The task is to find, among 12 crystals of space group P4/mmm, a crystal whose density is 6.5 g/cm³ within 0.3 g/cm³. I run PBEsol in Quantum ESPRESSO 7.5 for one candidate after another. The following table gives the known mean atomic mass of every candidate.

```
candidate  mean atomic mass (u)
Ca2NbBiO6                 47.80
BaPd2Sb2                 118.74
ScH2F                     16.49
Sc2ZnSi                   45.84
MnFeNi5Pt                 74.92
SrMnCO2                   37.31
MgZr2PbO6                 50.99
Ge2TeS                    76.23
SrCaO2                    39.92
PtW                      189.46
K4SeS                     44.57
Ti2GaCu                   57.25
```

I choose the candidates using a trend from earlier results: among crystals of space group P4/mmm, the density is mostly higher where the mean atomic mass is higher. I start with Sc2ZnSi. The calculation gives 4.4 g/cm³. Since the value is too low, I move to Ti2GaCu, whose mean atomic mass is higher at 57.25 u. The result is 6.6 g/cm³. So this crystal is the one I wanted, and I stop here.